## Determination of the strain along [010] under uniaxial stress at which HfO2 (Pca2_1) reaches a specified density

The question addressed here is what strain along [010] under uniaxial stress gives HfO2 (Pca2_1) a density of 10.569 g/cm³, within 0.007 g/cm³. It is answered by a sequence of PET-MAD-S 1.6+D3(BJ) calculations in UPET 0.3.1. Calculations are available only at the following settings: -1.6, -0.8, 0, +0.8 and +1.6 %.

Starting at +0.8 %, the value obtained is 10.493 g/cm³. So far the result is too low. It is known that stretching a crystal usually lowers its density. The search therefore moves to -0.8 %, which yields 10.568 g/cm³. This is close enough to the target of 10.569 g/cm³ to satisfy the tolerance. The search therefore ends, having required two runs.